**Finding the pressure that gives RuO4 (C2/c) a chosen lattice parameter c**

This entry seeks the pressure at which RuO4 (C2/c) has a lattice parameter c of 8.25 Å. A deviation of 0.02 Å is accepted. The runs use PET-OMat-S+D3(BJ) in UPET 0.3.1. Each run must use one of the settings 0, 1, 2 and 3 GPa.

At 0 GPa the result is 8.52 Å. The result up to now is too high. The relevant fact is that pressure usually shortens the lattice parameters. This points toward 1 GPa. At 1 GPa the value is 8.35 Å. Drawing a straight line through the last two results gives about 1.6 GPa. The closest setting available is 2 GPa. It yields 8.25 Å. This value counts as a match for the target of 8.25 Å. The search ends here.